# On the choice of biaxial strain in the (001) plane for a specified mean nearest-neighbour distance in Cs2GeCl6 (Fm-3m)

The target is a mean nearest-neighbour distance of 2.589 Å for Cs2GeCl6 (Fm-3m), with a tolerance of 0.001 Å. The biaxial strain in the (001) plane is varied between runs, each calculated with PBEsol in VASP 6.6.1. At settings other than -2.25, -1.5, -0.75 and 0 %, no runs could be done.

The search begins at 0 %, where the result is 2.601 Å.

It is known that stretching a crystal usually moves its atoms apart. With the current value too high, the search therefore moves to -1.5 %, where the result is 2.589 Å. This result is close enough to the target of 2.589 Å, so the search stops here, after two runs in total.